Screening crystals that contain antimony for a target minimum direct gap

Which of 10 crystals that contain antimony has a minimum direct gap of 0.393 eV, within 0.030 eV? We calculate the minimum direct gap one candidate at a time with revTPSS in VASP. Before these calculations, each structure was relaxed with PBE.

The table gives the known mean atomic mass of every candidate.

| candidate | mean atomic mass (u) |
|---|---|
| Cs4Sb3As3 (Cm) | 112.17 |
| VFeSb (half-Heusler) | 76.18 |
| Al2SbAs (P-4m2) | 62.66 |
| Al4Sb3P (P-43m) | 63.02 |
| InAlSb2 (R3m) | 96.33 |
| Al4Sb3P (Amm2) | 63.02 |
| Tl2BiSbTe4 (C2/m) | 156.24 |
| AlGa2Sb3 (Imm2) | 88.62 |
| Al7Sb3As4 (R3m) | 60.99 |
| B4Sb3P (P-43m) | 54.94 |

The choice is guided by earlier results for crystals that contain antimony: those with a higher mean atomic mass mostly have a smaller minimum direct gap.

The calculation begins with B4Sb3P and yields 0.785 eV. Since the value lies above the target, we turn to InAlSb2, whose mean atomic mass is higher at 96.33 u. It gives 0.412 eV. This crystal fulfils the requirement, and the search is complete after two runs.